### Finding the thickness of a film with (001) faces that gives WSi2 (I4/mmm) the wanted density of states near the Fermi level

The task here is to find the thickness of a film with (001) faces at which WSi2 (I4/mmm) has a density of states near the Fermi level of 0.34 states/eV per atom, allowing 0.04 states/eV per atom either way. The calculations use PBE in FLEUR. For the structures themselves I relied on a prior relaxation with PBEsol. The settings at which I am able to carry out runs are 3.9, 7.8, 11.7 and 15.6 Å.

At 3.9 Å the calculation gives 1.07 states/eV per atom. Since I began at an extreme setting and the value was too high, every remaining candidate lies on one side of it. I therefore move to 11.7 Å and obtain 0.50 states/eV per atom. I am moving the right way but have not arrived yet. The next run, at 15.6 Å, gives 0.35 states/eV per atom. That meets the target: at 15.6 Å the value is 0.35 states/eV per atom.